**Finding a crystal with a chosen effective electron mass among crystals of space group Pmm2**

Which of 14 crystals of space group Pmm2 has an effective electron mass of 0.277 mₑ, within 0.020 mₑ? To answer this, the effective electron mass is calculated for one candidate at a time with PBE in CP2K. The following table lists the band gap of the candidates, drawn from calculations carried out earlier.

```
candidate,band gap (eV)
BaSrZr2O6,3.179
ZrWO5,1.173
ZrHfPb2O6,2.214
Al7GaAs4P4,1.373
Cs2TaNbO6,1.915
ZrTiSn2O6,1.601
SrCaHf2O6,3.779
Hf3GeO8,1.922
AlIn3As2P2,0.346
BaSrHfPbO6,1.373
Zn2Cd2Te2SeS,0.419
YSc2InN4,0.742
SrTiSeO2,1.209
BaZr2SnO6,2.958
```

For crystals of space group Pmm2, previous results indicate that the band gap and the effective electron mass tend to rise together, a larger band gap mostly accompanying a larger effective electron mass. The next candidate is chosen with this in mind. For Hf3GeO8, the first candidate, the effective electron mass comes out at 0.460 mₑ. Too high, so the search moves to a smaller band gap. ZrWO5, at 1.173 eV, yields 0.655 mₑ. The value for ZrWO5 departs from the target, contrary to expectation from its band gap. Other factors play a part, and the search proceeds. Since the result exceeds the target, AlIn3As2P2 is chosen next for its smaller band gap of 0.346 eV. Its value is 0.035 mₑ. The last two results, taken on a straight line, point to a band gap of about 0.669 eV. Of those still untried, YSc2InN4 (0.742 eV) lies closest, and it gives 0.265 mₑ. Being within the tolerance, this crystal satisfies the search, and no further candidates are examined.